We next determine the biaxial strain in the (100) plane that gives Fe2Co3Ni (Cm) a volume per atom of 11.275 Å³, within 0.010 Å³, through a series of PBE calculations in VASP. Runs are available at 0, +0.75, +1.5 and +2.25 % and at no other settings.

Beginning at +1.5 %, we find 11.467 Å³. The value so far is too high. Since stretching a crystal usually gives it more volume, the next run moved to +0.75 %, which gave 11.371 Å³.

From a straight line through the last pair of results, the target should be reached near 0.00 %. The nearest setting available to us is 0 %, and it yields 11.279 Å³. The result falls within the tolerance, so this setting is the one we keep.